## Tuning the volume per atom of AlGa2In2P5 (R3m) by biaxial strain in the (0001) plane

This section reports on a search for the biaxial strain in the (0001) plane at which AlGa2In2P5 (R3m) attains a volume per atom of 22.87 Å³, with a tolerance of 0.08 Å³. All runs use PET-OMat-S in UPET. Calculations can be carried out only at the following settings: -3.6, -2.4, -1.2 and 0 %.

The initial run was made at −1.2 % and produced 22.63 Å³. It is established that stretching a crystal usually gives it more volume. Given that the value so far is too low, the next setting to examine is 0 %, and its result is 23.04 Å³. Between the neighbouring settings −1.2 % and 0 % the result passes the target of 22.87 Å³, yet neither setting lies within the tolerance. The nearest result is that of 0 %, namely 23.04 Å³. Interpolating linearly, the target would be reached at roughly −0.5 %.